Which biaxial strain in the (010) plane gives TiTaSi4 (F222) the density we want

What biaxial strain in the (010) plane puts the density of TiTaSi4 (F222) at 6.464 g/cm³? Within 0.020 g/cm³ is good enough. We try settings one by one with PBEsol in GPAW 26.7.0. The choices are -2, -1, 0, +1 and +2 %. Those are the only settings we can run.

Start with 0 %. It comes out at 6.693 g/cm³.
The last value was too high. We know stretching a crystal usually lowers its density. That tells us the side to search. +1 % is next, and it gives 6.580 g/cm³.
A linear estimate from the last two runs says about +2.0 %. Closest available is +2 %. It gives 6.470 g/cm³.
That is close enough to 6.464 g/cm³. The search is done after three runs.